Finding the crystal among films that contain gallium with the wanted minimum direct gap

This search goes through 11 films that contain gallium looking for a minimum direct gap of 2.04 eV, within 0.06 eV. We run PBEsol in VASP on one candidate at a time. From previous calculations we know the mean nearest-neighbour distance for every candidate. Here they are:

| candidate | crystal structure | film | mean nearest-neighbour distance (Å) |
|---|---|---|---|
| AlGaAsP(11-20) | P3m1 | 7.9 Å | 2.363 |
| Ga3As2P(010) | Imm2 | 11.8 Å | 2.380 |
| Ga2AsP(100) | Pmn2_1 | 3.9 Å | 2.323 |
| AlGa2AsP2(010) | Imm2 | 7.8 Å | 2.354 |
| GaAlAs2(100) | Pmn2_1 | 6.0 Å | 2.446 |
| Ga2In3As3P2(11-20) | R3m | 6.2 Å | 2.476 |
| Al3Ga2As2P3(010) | Cm | 3.9 Å | 2.319 |
| GaIn2P3(100) | I-4m2 | 6.1 Å | 2.449 |
| GaBSbN(11-20) | R3m | 3.5 Å | 1.730 |
| Al4GaP5(100) | I-4 | 17.3 Å | 2.335 |
| GaAlN2(11-20) | P3m1 | 6.3 Å | 1.843 |

For films that contain gallium, past results suggest that a smaller minimum direct gap usually comes with a larger mean nearest-neighbour distance. We pick candidates with that in mind.

Starting with AlGaAsP(11-20), we get a minimum direct gap of 1.59 eV. That is too low, so we moved to a crystal with a smaller mean nearest-neighbour distance: Al3Ga2As2P3(010), at 2.319 Å. It gives 2.02 eV. That matches the target of 2.04 eV, so this crystal is our answer and the search is done.